Finding a crystal with a set maximum zone-centre phonon frequency without LO shift among crystals of space group Pmmm

This search covers 9 crystals of space group Pmmm. The target is a maximum zone-centre phonon frequency without LO shift of 192.15 cm⁻¹, with a tolerance of 20.00 cm⁻¹, and I calculate the candidates singly with MACE-MPA-0 in MACE. The candidates are listed below with their known values of mean atomic mass.

| candidate | mean atomic mass (u) |
|---|---|
| CaCuSO | 37.9 |
| Ba2Hf2SO5 | 74.4 |
| Ti3TaSi4 | 54.6 |
| CaMgSO | 28.1 |
| HfMoB4 | 52.9 |
| Fe2NiPt | 91.4 |
| TaInB4 | 56.5 |
| Zr2SiGeTe8 | 108.7 |
| Ga2Ni3Ag3 | 79.9 |

Earlier results for crystals of space group Pmmm indicate that the maximum zone-centre phonon frequency without LO shift tends to be lower when the mean atomic mass is higher, so I chose candidates with this in mind. The first candidate is Fe2NiPt, with a maximum zone-centre phonon frequency without LO shift of 219.10 cm⁻¹. Above target, so the next candidate is Zr2SiGeTe8, with a higher mean atomic mass of 108.7 u. It gives 204.23 cm⁻¹. With this result, I have found the crystal I was looking for, after two runs.